Searching crystals that contain niobium for a given Young's modulus

Which of 13 crystals that contain niobium has a Young's modulus of 130.8 GPa, within 9.0 GPa? The Young's modulus is calculated with MACE-MPA-0 in MACE, one candidate at a time.

The table below gives the volume per atom of every candidate, taken from earlier calculations.

| candidate | structure | volume per atom (Å³) |
|---|---|---|
| Nb5SbO6 | I4/mmm | 13.53 |
| Nb3CoAgMo3 | R3 | 16.14 |
| ScNbC2 | R-3m | 11.97 |
| TaNbMn2Ru4 | R-3m | 14.97 |
| TiNb2CN2 | P-3m1 | 10.60 |
| TaNbAl6 | C2 | 15.34 |
| NbCo2Cu | P4/mmm | 12.99 |
| LuNbO4 | Pmc2_1 | 12.22 |
| ZrHfNb2N4 | Pmm2 | 11.35 |
| TaNbSe8 | P422 | 23.07 |
| TaNb4CrN6 | P3m1 | 10.65 |
| NbSi6C7 | R3m | 11.14 |
| NbWMo2Ge8 | Pmmm | 15.81 |

For crystals that contain niobium, earlier results suggest that a larger volume per atom usually comes with a lower Young's modulus, so the choice follows that trend.

1. The calculation for TiNb2CN2, the first candidate, gives a Young's modulus of 354.7 GPa.
2. Since the value exceeds the target, we turn to a crystal with a larger volume per atom, Nb3CoAgMo3 (16.14 Å³). Its result is 174.3 GPa.
3. The last value is too high. Choosing a larger volume per atom leads to TaNbSe8, with a volume per atom of 23.07 Å³, which gives 79.6 GPa.

In all, three runs were made, with 130.8 GPa as the aim. The results and the guiding rule narrow the volume per atom of the wanted crystal to the range from 16.14 Å³ to 23.07 Å³. No candidate still untried lies in this range, so the search closes without a match. The best result was Nb3CoAgMo3's, at 174.3 GPa.